We looked for the pressure at which NaHf2BiO6 (P4/mmm) has a band gap of 2.088 eV, to within 0.010 eV, using PBEsol in GPAW. Runs were only possible at 0, 5, 10 and 20 GPa.

A first run was made at 5 GPa and gave 2.019 eV. Too low. With only one point the direction was unclear, so we ran a second calculation at 0 GPa, which gave 1.931 eV. A straight line through the last two runs reached the target at about 8.9 GPa. The nearest available setting was 10 GPa, which gave 2.095 eV. With that, the target was met and the search was closed.